The question addressed was at what strain along [010] under uniaxial stress the band gap of GaInN2 (Pmc2_1) would be 1.19 eV, with a tolerance of 0.01 eV. It was answered by a series of LAK calculations in VASP. The atomic positions and cell shapes were taken from an earlier relaxation with PBEsol. Only the settings -1.5, -0.75, 0, +0.75 and +1.5 % were accessible to the calculations.

The initial setting was 0 %, for which 1.22 eV was obtained.

This was higher than the target. A single result did not show in which direction to move, so the calculation was repeated at +1.5 %, which gave 1.16 eV.

From a linear estimate based on the last two runs, the target was expected at about +0.75 %. The next run, at +0.75 %, gave 1.19 eV.

The value was within the tolerance, so the search concluded after three runs.